At which pressure does the lattice parameter c of WMoN2 (P3m1) come to 11.374 Å, within 0.002 Å? We answer this with PBEsol calculations in Quantum ESPRESSO. Runs are available at 0, 2, 4 and 6 GPa and at no other setting.

The first run, at 6 GPa, gives 11.359 Å. With the value too low, the study turns to the side that the physics favours, because pressure usually shortens the lattice parameters. It runs 4 GPa and obtains 11.375 Å. The value is close enough to the target, so the search concludes after two runs.